We determine the strain along [100] under uniaxial stress at which the density of Mg2SiO4 (Pnma) reaches 3.120 g/cm³ within 0.004 g/cm³, using PET-OMat-S calculations in UPET 0.3.1. Calculations are available only at the following settings: -4.5, -3, -1.5 and 0 %.

Starting at -1.5 %, the calculation returns 3.148 g/cm³. It is known that stretching a crystal usually lowers its density. As the value so far is too high, the search moves to 0 %, which gives 3.121 g/cm³. This lies within the tolerance, and the search ends.